Our question concerns RbNaS (P4/nmm): what strain along [001] under uniaxial stress brings its mean nearest-neighbour distance to 2.9720 Å, give or take 0.0010 Å? To find out, we run PBEsol calculations in VASP. Keep in mind that runs are available only at -1, -0.5, 0, +0.5 and +1 %, so the answer has to be one of these values.

As a starting point we take 0 %, and the result is 2.9768 Å. Our current result is too high, and we know that stretching a crystal usually moves its atoms apart. This tells us which side of the range to search, and the next run, with -0.5 %, gives 2.9715 Å. Since the value now falls within the tolerance, no further runs are needed, and the search finishes after two runs. Interpolated between the runs, the setting for exactly 2.9720 Å comes out at around -0.453 %.